### Workflow record: minimum direct gap of Rb2TiCl6 (Fm-3m) controlled by thickness of a film with (111) faces

For Rb2TiCl6 (Fm-3m), the thickness of a film with (111) faces was sought at which the minimum direct gap equalled 2.069 eV to within 0.007 eV. The runs used LDA in CP2K 2026.2. Before these calculations, the structures had been relaxed with PBEsol. Only the settings 5.7, 11.4, 17.1 and 22.8 Å were available for the runs.

At 5.7 Å, the first run gave 2.200 eV. A value that was too high came from the first run, which had used the setting at the end of the range. The search therefore continued with 11.4 Å on the only side left, and this run gave 2.130 eV.

The last step had gone the right way but not far enough, so the next run was made at 17.1 Å, further on. It gave 2.089 eV. Continuing in the same direction, the next run was made at 22.8 Å. The result was 2.070 eV. The tolerance was met at this point, and the search ended.